**Tuning the density of NiB (NiAs type) by biaxial strain in the (0001) plane**

The workflow varies the biaxial strain in the (0001) plane for NiB (NiAs type). It stops when the calculated density is within 0.01 g/cm³ of 6.38 g/cm³. All runs use RPBE in Quantum ESPRESSO. Only the settings 0, +1, +2 and +3 % are available for runs.

At 0 %, the first run gives 6.59 g/cm³.
The value so far is too high. Since stretching a crystal usually lowers its density, the next setting is taken from the side this points to. That setting is +1 %. It gives 6.53 g/cm³.
Fitting a straight line to the last two runs gives an estimate of +3.5 %. The run is made at +3 %, the nearest available setting. The result is 6.39 g/cm³.
The result matches the target of 6.38 g/cm³ within the tolerance. No further runs are needed.